The question here is the biaxial strain in the (0001) plane at which DyFeCo4 (P-6m2) attains an in-plane stress of 2.2 GPa, within 0.3 GPa, and it is answered by calculations with PBEsol in VASP. Runs could be performed at -1, -0.5, +0.5 and +1 % and at no other settings.

At +0.5 %, the first run yields 1.2 GPa. Here the value was too low, and more stretching needs more tensile stress. The next setting chosen on that basis was +1 %, giving 2.2 GPa. That result is within the tolerance, and no further runs were needed.